Which of 9 crystals of space group Pmm2 has a minimum optical phonon frequency of 259 cm⁻¹, to within 3 cm⁻¹? To answer this, the minimum optical phonon frequency is calculated for individual candidates in turn, using PBEsol in Quantum ESPRESSO 7.5. The candidates and their volume per atom, as obtained in earlier calculations, are listed in the table below.

```
candidate   volume per atom (Å³)
TiMoN2                      9.58
BaSrTiSnO6                 13.06
Al5GaAs6                   22.87
Zr3HfO8                    11.04
MgHgTeSe                   30.47
CdHgSeS                    26.82
VCd2SbAs4                  26.33
MgZnTeSe                   27.20
MgCdTeSe                   30.35
```

The selection relies on a trend seen in earlier results for crystals of space group Pmm2: those with a larger volume per atom mostly have a lower minimum optical phonon frequency.

For BaSrTiSnO6, the first candidate, the calculated minimum optical phonon frequency is 75 cm⁻¹. With the result too low, a candidate with a smaller volume per atom is selected, namely TiMoN2 at 9.58 Å³. It yields 260 cm⁻¹. This crystal meets the target of 259 cm⁻¹ within the tolerance and is the one sought.